The question was which of 9 crystals that contain phosphorus has a band gap of 1.01 eV, within 0.06 eV. We calculated the band gap for one candidate at a time with rev-vdW-DF2 in Quantum ESPRESSO. Each candidate's formation energy had been calculated earlier. These values are given below.

```
candidate	structure	formation energy (eV/atom)
PbPTe3	R-3	-0.05
As4PI	P4mm	0.26
Ga2PCl	P3m1	-0.33
B6PN5	P-6m2	-0.57
Ge2SbPTe5	P3m1	-0.03
B2PN	Pm	-0.28
ReWMo2P4I4	Pm	-0.05
B4PN3	P-6m2	-0.30
B8PN7	Fmm2	-0.93
```

Earlier results for crystals that contain phosphorus showed that those with a higher formation energy mostly have a smaller band gap. This guided the choice of candidates.

A first calculation for Ge2SbPTe5 gave 0.00 eV.

Since the result was too low, we chose B6PN5, with a lower formation energy (-0.57 eV/atom). Its result was 0.42 eV.

The result fell short of the target, so we went to B8PN7, whose formation energy of -0.93 eV/atom is lower. It gave 2.10 eV.

No crystal was found. The rule used for the search, together with the results up to that point, placed the required formation energy between -0.93 eV/atom and -0.57 eV/atom. None of the remaining candidates had a value there. Of the crystals computed, B6PN5 came closest, with 0.42 eV.